### Matching a required Debye temperature within crystals that contain palladium

This memo records a search among 12 crystals that contain palladium for a Debye temperature of 143 K within 9 K, calculating one candidate at a time with PET-MAD-S 1.6 in UPET. Mean nearest-neighbour distance for each candidate, from earlier calculations:

| candidate | structure | mean nearest-neighbour distance (Å) |
|---|---|---|
| K4PdPt | R-3m | 3.2709 |
| PdPb4 | Ccce | 2.9072 |
| Ag3Pd | Cu3Au type | 2.8712 |
| Pd2Pt2Si3Ge | Pm | 2.4407 |
| AuPdSnBi | P3m1 | 2.7760 |
| Ag2AuPd | Pmm2 | 2.8320 |
| Ca2Au3PdSi4 | C222 | 2.5865 |
| Mg3Pd2 | P-3m1 | 2.6900 |
| Cs2Pd3S4 | Fmmm | 2.6410 |
| HfPdSn | half-Heusler | 2.7355 |
| VPdPt | Pmmn | 2.6547 |
| PdIrGe | P4/nmm | 2.4005 |

Among crystals that contain palladium, mean nearest-neighbour distance and Debye temperature mostly move in opposite directions in earlier results: a larger mean nearest-neighbour distance goes with a lower Debye temperature. The search uses this. Candidate 1: VPdPt. Result: 349 K. Since the value exceeds the target, K4PdPt is chosen next for its larger mean nearest-neighbour distance of 3.2709 Å. Result: 146 K. This crystal meets the target of 143 K within tolerance. The search ends after two runs.